We seek the strain along [0001] under uniaxial stress for which the transverse strain of SiC (R3m) equals -0.053 % within 0.010 %. The calculations are done with MACE-MPA-0 using MACE. Only the settings -1, -0.5, +0.5 and +1 % were available for the runs.

A first calculation at -1 % returns 0.113 %. The result so far is too high. It is known that a crystal that is stretched in one direction usually shrinks across it. The next run therefore uses -0.5 %. It gives 0.055 %. A straight line through the last two runs reaches the target at about +0.43 %. The nearest available setting is +0.5 %. It gives -0.052 %. The result is within the tolerance. No further runs are needed.